# Picking one of the crystals that contain phosphorus by its maximum zone-centre phonon frequency without LO shift

We look for a crystal with a maximum zone-centre phonon frequency without LO shift of 369.3 cm⁻¹, within 9.0 cm⁻¹. There are 11 crystals that contain phosphorus to choose from. Each candidate is calculated on its own, with SevenNet-0 in SevenNet.

Earlier calculations give the mean nearest-neighbour distance of each candidate. The table lists them.

```
candidate    structure  mean nearest-neighbour distance (Å)
In6Sb2AsP3          Pm                                2.638
GaIn4As4P         Imm2                                2.599
Zn4Cu4AsP3       P-43m                                2.468
GaIn4AsP4          R3m                                2.525
GaIn3P4          P-43m                                2.478
Al4SbAsP2        P-42m                                2.437
ZnInNiP           P3m1                                2.409
Hf2PC            P-3m1                                2.407
ZrPdP2          P4/nmm                                2.605
BaCdPF          P4/nmm                                2.708
Li2TaNbP2F2      P-6m2                                2.249
```

We use a trend from earlier results. In crystals that contain phosphorus, a larger mean nearest-neighbour distance usually comes with a lower maximum zone-centre phonon frequency without LO shift.

The search begins with Zn4Cu4AsP3, which gives 271.9 cm⁻¹.

This is too low. So we pick a crystal with a smaller mean nearest-neighbour distance: Li2TaNbP2F2, with 2.249 Å. It gives 500.7 cm⁻¹.

We draw a straight line through the last two results. It points to a mean nearest-neighbour distance of about 2.375 Å. The closest remaining crystal is Hf2PC (2.407 Å). Its result is 501.3 cm⁻¹.

Hf2PC gives a result further from the target. This contradicts the rule of thumb. Other things besides the mean nearest-neighbour distance matter. We keep searching. Since the value is too high, we choose Al4SbAsP2, with a larger mean nearest-neighbour distance of 2.437 Å. The calculation gives 374.4 cm⁻¹.

The search ends here, after four runs. This is the crystal we looked for.